In this example we search 9 films with (010) faces that contain molybdenum for a density of states near the Fermi level of 1.2 states/eV per atom, allowing 0.1 states/eV per atom, and we calculate the density of states near the Fermi level of one candidate at a time with PBEsol in the unnamed code.

Each candidate's mean nearest-neighbour distance is already available from earlier calculations, and the table below sets these values out.

| candidate | crystal structure | film | mean nearest-neighbour distance (Å) |
|---|---|---|---|
| WMoSi3Ge(010) | Amm2 | 4.6 Å | 2.528 |
| Mn2CrMoAs4(010) | – | 12 Å, Mo at the surface | 2.367 |
| TiMo(010) | – | 12 Å, Ti at the surface | 2.668 |
| CrW2MoN4(010) | Cm | 4.2 Å | 2.012 |
| Ta2NbWMo2(010) | Cmm2 | 6.9 Å | 2.723 |
| TaWMo3(010) | Cm | 8.9 Å | 2.655 |
| Ti3Al2Mo5(010) | – | 12 Å, Al at the surface | 2.639 |
| VWMo3C5(010) | – | 14 Å, V at the surface | 2.117 |
| TiNi2Pt2Mo(010) | Cm | 4.1 Å | 2.457 |

For films with (010) faces that contain molybdenum, earlier results suggest that the mean nearest-neighbour distance and the density of states near the Fermi level tend to rise together: a larger mean nearest-neighbour distance mostly comes with a higher density of states near the Fermi level. This helps us choose among the candidates. For the first candidate, WMoSi3Ge(010), the density of states near the Fermi level comes to 0.7 states/eV per atom. To raise the result, a candidate with a larger mean nearest-neighbour distance is selected: TiMo(010) (2.668 Å), giving 1.2 states/eV per atom. That falls within the tolerance, so the search ends here with this crystal after two runs.